Among 10 crystals that contain oxygen, a crystal with a volume per atom of 13.22 Å³, within 0.09 Å³, is sought. Each volume per atom comes from a PBE+U calculation in VASP 6.6.1, done one candidate after another.

Each candidate's mean atomic mass is known beforehand and shown in the table below.

```json
[
  {"candidate": "Li4NiAuO5 (Cmcm)", "mean atomic mass (u)": 33},
  {"candidate": "V3NO7 (R3m)", "mean atomic mass (u)": 25},
  {"candidate": "Ba3SrCr4O12 (Pmmm)", "mean atomic mass (u)": 45},
  {"candidate": "Mn4OF6 (Ccce)", "mean atomic mass (u)": 32},
  {"candidate": "V2MnCuO6 (R3)", "mean atomic mass (u)": 32},
  {"candidate": "Ba2VGaO6 (Fm-3m)", "mean atomic mass (u)": 49},
  {"candidate": "Ba3Sr2V4O15 (P-3m1)", "mean atomic mass (u)": 43},
  {"candidate": "MnTl2SiO5 (P4/nmm)", "mean atomic mass (u)": 64},
  {"candidate": "MgV2CdO7 (Ima2)", "mean atomic mass (u)": 32},
  {"candidate": "CaMn2SnO6 (Amm2)", "mean atomic mass (u)": 36}
]
```

For crystals that contain oxygen, earlier results indicate that the volume per atom is mostly larger where the mean atomic mass is higher, which informs the choice of candidate.

First, Ba3SrCr4O12 is calculated, giving 12.36 Å³.

Too low. Next comes Ba2VGaO6, whose mean atomic mass is higher at 49 u, and it gives 12.72 Å³.

MnTl2SiO5 follows, as its mean atomic mass of 64 u is higher and the last result was too low. The result is 14.59 Å³.

The search ends without a match. Based on the results so far and the rule guiding the search, the wanted crystal should have a mean atomic mass between 49 u and 64 u, but none of the untried candidates falls in that range. The closest result was that of Ba2VGaO6, at 12.72 Å³.